The question is which of 9 crystals of the WC type that contain cobalt has a formation energy of 0.089 eV/atom, within 0.020 eV/atom. The formation energy was calculated for one candidate at a time, with PBEsol in VASP 6.6.1. For each candidate, the mean nearest-neighbour distance from earlier calculations is as follows.

```
candidate  mean nearest-neighbour distance (Å)
FeCo                                     2.386
CoAg                                     2.665
MnCo                                     2.403
CoPt                                     2.610
CdCo                                     2.735
CoPd                                     2.593
CoNi                                     2.445
CoRh                                     2.561
TiCo                                     2.486
```

For crystals of the WC type that contain cobalt, previous results indicate that the mean nearest-neighbour distance and the formation energy tend to rise together: where the mean nearest-neighbour distance is larger, the formation energy is mostly higher as well. This informs the order of candidates.

The calculation for CoNi, the first candidate, gives 0.003 eV/atom. Too low, so CoRh was next, as its mean nearest-neighbour distance of 2.561 Å is larger. The result was 0.068 eV/atom. Draw a straight line through the last two points. It reaches the target at a mean nearest-neighbour distance of roughly 2.598 Å. CoPd, at 2.593 Å, is the closest match left. It gives 0.106 eV/atom. This crystal is accordingly the one that was being looked for, and no further candidates need to be examined.